We want the number of layers at which PtPBr (P3m1) has a band gap of 0.593 eV, give or take 0.060 eV. I used PBE+D3(BJ) in VASP to find it. At the moment the only settings I can compute are 1, 2, 3 and 5 layers.

Starting at 5 layers, I got 0.275 eV.

My first run sat at the very end of the available settings. Its value came out too low. So the search can only move in one direction. I ran 3 layers next. The result is 0.571 eV. This one is within the tolerance. The search is finished.